# Finding the share of Si replaced by Ga that gives MgZnSi2O6 (R3) a chosen lattice parameter a

Calculations with MACE-MPA-0 in MACE 0.3.16 determine the share of Si replaced by Ga that brings the lattice parameter a of MgZnSi2O6 (R3) to 4.89 Å within 0.01 Å. Runs are possible only at 0, 7.14, 12.5 and 25 %.

Starting at 7.14 %, the result is 4.82 Å.
The result is too low, but a single run does not give the direction. At 25 %: 4.89 Å.
The search is complete after two runs, as this result lies within tolerance.